Choosing among crystals of space group P4mm by their minimum direct gaps

The task is to find, among 8 crystals of space group P4mm, one whose minimum direct gap is 2.7 eV to within 0.1 eV. Each candidate is calculated separately with PBEsol in FLEUR MaX-R8.1. These calculations use structures that had already been relaxed with HSE06.

The mean atomic mass of every candidate is already known and is listed below.

\begin{tabular}{lr}
\hline
candidate & mean atomic mass (u) \\
\hline
NaNbO3 & 32.8 \\
SrTaNO2 & 62.9 \\
BaTaNO2 & 72.9 \\
BaNbNO2 & 55.2 \\
CaTaNO2 & 53.4 \\
CaNbNO2 & 35.8 \\
CsNbO3 & 54.8 \\
KNbO3 & 36.0 \\
\hline
\end{tabular}

Earlier results for crystals of space group P4mm show that those with a higher mean atomic mass mostly have a smaller minimum direct gap. This guides the choice.

First, CaNbNO2 is calculated. The result is 2.0 eV. The result is below the target. We therefore turn to a crystal with a lower mean atomic mass, namely NaNbO3 (32.8 u), and obtain 2.6 eV. This is the crystal we were looking for, so the search ends here.